The aim is to find which of 10 crystals that contain tellurium has a volume per atom of 28.23 Å³, to within 0.50 Å³. The volume per atom is calculated for one candidate at a time with PET-OMAD-S+D3(BJ) in UPET 0.3.1.

The candidates are listed below with their mean atomic mass, which is already known.

| candidate | mean atomic mass (u) |
|---|---|
| Sb2Te2Se (R3m) | 115.5 |
| W2Mo2TeSe6S (P3m1) | 99.4 |
| CdMoTeO6 (P-42_1m) | 48.0 |
| Bi2TeSeS (R3m) | 131.3 |
| Zn2TeSe (R3m) | 84.3 |
| Mo2TeSe3 (P3m1) | 92.7 |
| Hg3Te2Se (I-4m2) | 156.0 |
| BaTe (rock salt) | 132.5 |
| Mo4Te2Se5S (Pm) | 88.8 |
| Bi4Te3S3 (C2/m) | 131.5 |

For crystals that contain tellurium, previous results suggest that the volume per atom is mostly larger when the mean atomic mass is higher, and the candidates are chosen with this in mind. First, W2Mo2TeSe6S is calculated: 18.92 Å³. As the result is too low, the search moves to a higher mean atomic mass, choosing BaTe (132.5 u). This gives 39.98 Å³. A straight line through the last two results puts the target at a mean atomic mass of about 114.0 u. Of the candidates left, Sb2Te2Se comes nearest (115.5 u), and it gives 27.85 Å³. This crystal is therefore the one that was looked for, and no further candidates need checking.